Task: pick out, from 14 crystals of space group Cmmm, one with a band gap of 5.51 eV (within 0.20 eV). The band gap comes from HSE03 runs in the unnamed plane-wave code, one crystal per run. The calculations used structures already relaxed with a different method, PBEsol. The mean atomic mass is already known for every candidate. It is listed below.

| candidate | mean atomic mass (u) |
|---|---|
| Mg7ZnS8 | 30.7 |
| NbSbO4 | 46.4 |
| ZrGeO4 | 38.0 |
| TaRuO4 | 57.7 |
| TiGeO4 | 30.7 |
| VAsBr | 68.6 |
| Nb2O5 | 38.0 |
| Mg7ZnSe8 | 54.2 |
| TiTaO4 | 48.8 |
| WSiO4 | 46.0 |
| NbRuO4 | 43.0 |
| ScTaO4 | 48.3 |
| Sc2InF9 | 31.3 |
| Mg7ZnO8 | 22.7 |

We use a rule from earlier results for crystals of space group Cmmm. A higher mean atomic mass usually comes with a smaller band gap. This guides the choice. The first candidate is TaRuO4. Its band gap comes out at 0.00 eV. The result is below the target. We move to Mg7ZnS8, with a lower mean atomic mass of 30.7 u. Its result is 2.75 eV. A lower mean atomic mass should bring the value up. So we try Mg7ZnO8, at 22.7 u. The result is 5.53 eV. So this crystal is the one sought. We stop here.